The question is which of 11 crystals that contain antimony has a band gap of 0.15 eV, within 0.02 eV. The band gap is calculated for one candidate at a time with PBEsol+D3 in GPAW 26.7.0. All calculations start from structures previously relaxed with PBE.

For every candidate, the known mean atomic mass is given in the following table.

| candidate | mean atomic mass (u) |
|---|---|
| AlGaSbAs (I2_12_12_1) | 73.3 |
| Sn3SbAs2 (Immm) | 104.6 |
| Al2In2BiSbAs2 (Pmm2) | 95.5 |
| Na2SbH2Cl (Pm) | 34.2 |
| InSbTe2Se (Pm) | 114.2 |
| AlGa2SbAs2 (Imm2) | 73.0 |
| In4Sb3P (Amm2) | 106.9 |
| Al4Sb3P (Amm2) | 63.0 |
| Mg3Cu3Sb4 (P-43m) | 75.1 |
| Ag3Bi2SbS6 (P-3m1) | 88.0 |
| GaSbO4 (P3_121) | 42.6 |

Guiding the choice is a trend seen in earlier results for crystals that contain antimony, where a higher mean atomic mass mostly goes with a smaller band gap. For Al2In2BiSbAs2, the first candidate, the band gap comes out as 0.00 eV. The value lies below the target, so the search turns to a lower mean atomic mass and takes Ag3Bi2SbS6, at 88.0 u. This gives 0.15 eV. Thus the crystal being looked for is found after two runs.